Work function of RbC8 (P6/mmm) as a function of thickness of a film with (10-10) faces, and where it meets the target

For RbC8 (P6/mmm), the aim is to find the thickness of a film with (10-10) faces at which the work function becomes 4.54 eV, within 0.10 eV. This was done with LDA, using SIESTA. Before these calculations, the structures had been relaxed with PBE. I should say that runs are possible at 4.3, 8.6, 12.9 and 17.2 Å and at nothing in between.

The first setting tried was 17.2 Å, and it gave 2.61 eV. The first run was at one end of the available settings, and its result came out too low. That leaves only the settings on one side, so the next run used 12.9 Å, which gives 2.64 eV. The direction was right, but the step was too small. The next run, at 8.6 Å, gave 2.83 eV. That is an improvement, but not yet enough, so the next setting was 4.3 Å, further in the same direction. It gave 4.58 eV. This result is close enough to 4.54 eV, so no further runs are needed. The search took four runs in total.